An ionisation energy of 5.54 eV, within 0.03 eV, is the target for a search among 8 films that contain tellurium. The calculations use PBEsol+D3 in GPAW, one candidate after another. The geometries used here had been relaxed with r2SCAN. The following table lists the band gap for every candidate, taken from earlier calculations.

| candidate | crystal structure | film | band gap (eV) |
|---|---|---|---|
| ZnHgTeS(11-20) | P3m1 | 8.6 Å | 1.2 |
| Cs2TeCl6(111) | Fm-3m | 18.1 Å | 2.7 |
| BeCd4Te3Se2(010) | Cm | 8.7 Å | 1.6 |
| Mg5Te3Se2(100) | C2/m | 18.3 Å | 1.2 |
| MgTe(10-10) | wurtzite | 15.8 Å | 2.4 |
| HgZnTe2(11-20) | R3m | 11.1 Å | 0.9 |
| MgCd2Te2Se(11-20) | P3m1 | 6.7 Å | 1.8 |
| ZnHgTeSe(11-20) | R3m | 6.4 Å | 1.2 |

The search is guided by a trend seen in earlier results for films that contain tellurium: where the band gap is larger, the ionisation energy is mostly higher as well.

First comes MgTe(10-10). Its ionisation energy is 5.82 eV.

Too high, so the search moves to a smaller band gap. The choice is BeCd4Te3Se2(010), with 1.6 eV, which gives 5.55 eV.

This is the crystal that was looked for, and the search stops here.